Calculations with WC in FLEUR are used to determine the pressure at which the band gap of MgMoN2 (P6_3/mmc) equals 0.779 eV, within 0.006 eV. The geometries used here had been relaxed with PBEsol. Runs can be performed at 0, 4, 8, 12 and 16 GPa, and at no other setting.

The search starts at 12 GPa, with a result of 0.840 eV.

This is above the target, and a single run does not show which way to go, so a second run is made at 16 GPa. It gives 0.869 eV.

A straight line through the last two runs reaches the target at about 3.6 GPa. The nearest available setting is 4 GPa, which gives 0.776 eV.

This meets the target within the tolerance. In total, three runs were needed.